Here is our question. At which biaxial strain in the (100) plane does the volume per atom of La2HSe2I (Pmm2) reach 25.96 Å³, within 0.07 Å³? We answer it with PBEsol calculations in VASP 6.6.1. Only the following settings can be chosen for a run: -1, 0, +1 and +2 %.

First we try +1 %. We obtain 26.82 Å³.

The current value is too high. Here the physics helps, since stretching a crystal usually gives it more volume. The next setting is therefore -1 %. It gives 25.97 Å³. The result is close enough to the target of 25.96 Å³. We can stop the search now.